# Screening crystals that contain mercury by mean nearest-neighbour distance

Which of 12 crystals that contain mercury has a mean nearest-neighbour distance of 2.4519 Å, within 0.0200 Å? Candidates are calculated one by one with PW91 in GPAW 26.7.0. Mean atomic mass is already known for all candidates:

```
candidate             mean atomic mass (u)
Mg3HgSeS3 (P3m1)                     56.08
Hg4TeSeS2 (P3m1)                    134.13
ZnHgSiSe4 (I-4)                      87.13
HgPb2Se3 (P-3m1)                    141.98
Li2HgSn (F-43m)                      83.30
Cu2HgSiTe4 (I-42m)                  108.27
ZnHgSiTe4 (I-4)                     114.92
Hg2Pt (antifluorite)                198.75
HgTe (CsCl type)                    164.09
Hg2SeS (P-4m2)                      128.05
ZnHg2SeS2 (P3m1)                    101.61
Al2HgS4 (spinel)                     54.68
```

Earlier results on crystals that contain mercury show a trend: where mean atomic mass is higher, mean nearest-neighbour distance is mostly larger. Candidates are chosen with this in mind.

1. The first crystal calculated is Li2HgSn, with a mean nearest-neighbour distance of 2.9653 Å.
2. Result too high. Next candidate Al2HgS4, mean atomic mass 54.68 u, lower than before. Result 2.4621 Å.

The result is close enough to 2.4519 Å, so this crystal is the one. Search finished.